For Pt (fcc), the biaxial strain in the (111) plane is sought at which the volume per atom equals 14.569 Å³ within a tolerance of 0.020 Å³. The volume per atom is calculated with LDA using GPAW. Calculations are available only at -1.2, 0, +1.2 and +2.4 %.

At 0 %, the starting point, the calculation gives 14.689 Å³.

The value obtained so far is too high. Since stretching a crystal usually gives it more volume, the next setting is -1.2 %, which gives 14.556 Å³.

The result meets the target of 14.569 Å³ within the tolerance, so the search stops after two runs.